Sought: the strain along [110] under uniaxial stress that gives MgSiP2 (I-42d) a minimum direct gap of 1.653 eV, within 0.008 eV. All runs were made with BLYP in VASP. No settings other than -2, -1, 0, +1 and +2 % were considered in the calculations.

A first run is made at +1 %. It gives 1.698 eV. The result lies above the target. To find the direction, a second run is performed at -1 %, which yields 1.774 eV. The last two runs, joined by a straight line, place the target at about +2.2 %. At +2 %, the nearest setting available, 1.651 eV is obtained. The deviation from the target is within the tolerance. The search was therefore closed.

The runs are summarized in the following table in the order in which they were made.

| strain (%) | minimum direct gap (eV) |
|---|---|
| 1 | 1.698 |
| -1 | 1.774 |
| 2 | 1.651 |